# Finding the biaxial strain in the (100) plane that gives GaCuW2O8 (P2) a chosen density

Our target is a density of 8.094 g/cm³ for GaCuW2O8 (P2), with a tolerance of 0.010 g/cm³. The setting we vary is the biaxial strain in the (100) plane, and each run uses PBEsol in VASP. The available settings are -1.5, -0.75, 0, +0.75 and +1.5 %. Calculations at any other setting cannot be requested.

The first run, at 0 %, gives 8.155 g/cm³. The next run uses +1.5 %. It was chosen because the value so far is too high and because stretching a crystal usually lowers its density. The result is 8.036 g/cm³. Drawing a straight line through the last two results, we expect the target near +0.77 %. We run the closest available setting, +0.75 %, and get 8.095 g/cm³. That is close enough to 8.094 g/cm³ to fall within the tolerance, and the search stops after three runs.